The volume per atom of NaY2FeO6 (R-3) as a function of strain along [0001] under uniaxial stress

The question here concerns NaY2FeO6 (R-3): for what strain along [0001] under uniaxial stress is its volume per atom equal to 11.953 Å³, within 0.030 Å³? I address it with PBEsol, as implemented in GPAW 26.7.0. The available data are limited to the settings -1.5, 0, +1.5 and +3 %.

The first run, at 0 %, gives 11.697 Å³. The search has so far produced a value that is too low. As stretching a crystal usually gives it more volume, the setting to try next is +1.5 %. Its result is 11.852 Å³. A linear estimate from the last two results places the target near +2.5 %. I therefore ran at +3 %, the closest setting available, which gives 12.008 Å³. I have to conclude that none of the available settings is within the tolerance. The results for the neighbours +1.5 % and +3 % bracket the target of 11.953 Å³. Of these, +3 % comes closest, giving 12.008 Å³. A straight line through the two results would meet the target at roughly +2.5 %.